The question is which of 11 crystals that contain zirconium has a formation energy of -3.0662 eV/atom, within 0.1000 eV/atom. I calculated the formation energy for one candidate at a time, with PBEsol in Quantum ESPRESSO 7.5.

Here is the mean nearest-neighbour distance of each candidate, taken from earlier calculations.

| candidate | structure | mean nearest-neighbour distance (Å) |
|---|---|---|
| ZrHf2SnO8 | Immm | 2.0738 |
| Zr3TiO8 | I-42m | 1.9783 |
| CaZrCu2S4 | Pc | 2.3492 |
| ZrHfV2Re2 | Pmma | 2.7290 |
| KLaZr2O6 | I-42m | 2.1911 |
| ZrHf2SnO8 | Pmmm | 2.0754 |
| Zr2Hf2C3N | R-3m | 2.2902 |
| RbZrBr3 | P6_3/mmc | 2.9242 |
| ZrTe | Pnma | 2.8597 |
| LaZrCoAu | Amm2 | 2.6137 |
| Zr3Ta2C5 | P-6m2 | 2.2901 |

Among crystals that contain zirconium, a larger mean nearest-neighbour distance mostly goes with a higher formation energy. That is what earlier results show. It guided my choice here.

1. I started with Zr3Ta2C5, which gives -0.2039 eV/atom.
2. The value is too high. Next came Zr3TiO8, with a smaller mean nearest-neighbour distance of 1.9783 Å. That gives -3.4281 eV/atom.
3. A straight line through the last two results puts the target at a mean nearest-neighbour distance of about 2.0133 Å. ZrHf2SnO8 (Immm) comes nearest among those left, at 2.0738 Å. It gives -3.0601 eV/atom.

This is the one. The search among the crystals stops here.